Among 11 crystals that contain cobalt, one with a formation energy of -0.1894 eV/atom, within 0.0200 eV/atom, is wanted. Calculations with PBE in GPAW treat one candidate at a time. We know the mean atomic mass of all candidates beforehand. It is given in the table.

```
candidate  structure  mean atomic mass (u)
HfTaGaCo3      P-6m2                 101.0
ZrCo3P2       P6/mmm                  55.0
InCo2Ni       I4/mmm                  72.8
Fe13Co3       P4/mmm                  56.4
CoCu        I4_1/amd                  61.2
MnFe3Co2       P-3m1                  56.7
CoAgAs4       P2_1/c                  77.7
AlCoNi6       P4/mmm                  54.8
CoNiP          P-62m                  49.5
FeCoSi4         R-3m                  37.9
Co5Cu3          Pmm2                  60.7
```

For crystals that contain cobalt, previous results link the two properties. A higher mean atomic mass usually comes with a higher formation energy. This guides the choice.

Starting with Co5Cu3, we obtain 0.1267 eV/atom.

Since the value is too high, the next candidate should have a lower mean atomic mass. For FeCoSi4 (37.9 u), the result is -0.3477 eV/atom.

A linear estimate gives a mean atomic mass of about 45.5 u for the target. Of the candidates left, CoNiP lies closest, at 49.5 u. It gives -0.4823 eV/atom.

The result for CoNiP moved away from the target, against the rule of thumb. The mean atomic mass is evidently not all that counts. The search continues. Since the value is too low, the next candidate should have a higher mean atomic mass. For MnFe3Co2 (56.7 u), the result is 0.0285 eV/atom.

Through the two latest results we draw a straight line, which meets the target near a mean atomic mass of 53.6 u. We take AlCoNi6, with 54.8 u, and obtain -0.1976 eV/atom.

The tolerance is satisfied. The search ends with this crystal.